This search seeks the pressure for which BAs (zinc blende) has a density of 5.29 g/cm³, with a tolerance of 0.02 g/cm³. Each run is an r2SCAN calculation performed in GPAW. Calculations are available only at the following settings: 0, 3, 6 and 12 GPa.

The search begins at 0 GPa, where the result is 5.19 g/cm³.
So far the value is too low. It is known that pressure raises the density. The search therefore moves to 6 GPa, and the result is 5.40 g/cm³.
Drawing a straight line through the two most recent points, one expects the target at roughly 2.9 GPa. The run at 3 GPa, the nearest available setting, gives 5.30 g/cm³.
This is within the tolerance around the target, and no further runs are needed. The search required three runs in total.

The following table summarises all runs in the sequence in which they were performed.

```
pressure (GPa),density (g/cm³)
0,5.19
6,5.40
3,5.30
```